Using PET-OMat-S in UPET, we calculate the bulk modulus of 12 crystals that contain carbon one by one until one reaches 188.2 GPa within 6.0 GPa. The table below lists the formation energy of every candidate from earlier calculations.

| candidate | formation energy (eV/atom) |
|---|---|
| Co6GeSnC2 (P4/mmm) | -0.0011 |
| Hf2CrCN2 (P3m1) | -1.1451 |
| ZrTi6C2N5 (Cm) | -1.5289 |
| Si3Ge2SnC2 (Cmm2) | 0.3805 |
| Ti3V2C2N3 (R3m) | -1.2021 |
| Ti2Fe4GeC (R-3m) | 0.0296 |
| Cr4AlGeC2 (P-6m2) | -0.1638 |
| TiNbPC (R3m) | -0.8114 |
| Ge3Pb4C (Amm2) | 0.6345 |
| Nb4AlGaC2 (P-6m2) | -0.5420 |
| Hf6CN5 (C2/m) | -1.7027 |
| NbSi4C5 (R3m) | -0.0853 |

Among crystals that contain carbon, a higher formation energy mostly goes with a lower bulk modulus, according to earlier results. The search uses this to pick the next candidate.

We begin with Hf2CrCN2, which gives 224.9 GPa. Since the value lies above the target, we choose a higher formation energy and calculate Nb4AlGaC2 (-0.5420 eV/atom), which gives 166.8 GPa. From a linear estimate, the target lies at a formation energy of about -0.7641 eV/atom. Among the candidates left, TiNbPC is closest with -0.8114 eV/atom, giving 191.6 GPa. With this result the search finds its crystal and stops after three runs.